## Mg2PtPb (P6_3/mmc): finding the pressure for a given volume per atom

Task: determine the pressure for which the volume per atom of Mg2PtPb (P6_3/mmc) equals 20.72 Å³ to within 0.03 Å³, using PET-OMat-S calculations in UPET. The available settings are 0, 0.5, 1 and 2 GPa. Runs cannot be performed anywhere else.

We start at 0 GPa and obtain 21.01 Å³.
The current result is too high. Given that pressure lowers the volume per atom, 0.5 GPa is the sensible next choice, and it yields 20.86 Å³.
A straight line through the two latest results meets the target near 0.97 GPa, so the next run is at 1 GPa: 20.72 Å³.
The result agrees with the target of 20.72 Å³ within the tolerance, so no further runs are needed.